### Lattice parameter c of Ga4Sb3P (Amm2) as a function of share of Ga replaced by Al

The question here is at which share of Ga replaced by Al the lattice parameter c of Ga4Sb3P (Amm2) comes within 0.004 Å of 11.900 Å. I answered it with PET-OMAD-S calculations in UPET. I can only run the calculation at the following settings: 0, 25, 50, 75 and 100 %.

The first run, at 75 %, gives 11.948 Å. That is too high, and one run does not show which way to go, so I made a second run at 25 %. It gives 11.901 Å. I accepted this value, since it lies within the tolerance, and made no further runs.